Among 11 crystals of space group R3m, I looked for one with an elastic constant C12 of 28 GPa within 4 GPa, calculating the elastic constant C12 with PBEsol in the unnamed code for one candidate at a time. Earlier calculations provide the mean nearest-neighbour distance for each of the candidates. These values are collected in the table below.

| candidate | mean nearest-neighbour distance (Å) |
|---|---|
| MgZn4O5 | 1.97 |
| Mg2Cd2HgTe5 | 2.80 |
| Rb2IBrO6 | 2.01 |
| Tl3BiSe3 | 2.87 |
| Ga2In5P7 | 2.47 |
| ZnInAsSe | 2.49 |
| AlIn4Sb5 | 2.77 |
| Al3GaInP5 | 2.38 |
| CuSiAsS | 2.22 |
| TaVMoC2 | 2.10 |
| Ga3In2N5 | 1.99 |

Among crystals of space group R3m, a larger mean nearest-neighbour distance has in earlier calculations mostly gone together with a lower elastic constant C12, and I relied on this to choose the next candidate. I started the search with CuSiAsS, whose elastic constant C12 came out as 64 GPa. The value exceeds the target. I therefore chose a candidate with a larger mean nearest-neighbour distance, namely ZnInAsSe (2.49 Å), and obtained 40 GPa. With the result too high, I selected AlIn4Sb5, which has a larger mean nearest-neighbour distance of 2.77 Å. It yielded 30 GPa. This matches the target of 28 GPa within the tolerance, so the search ended here after three runs.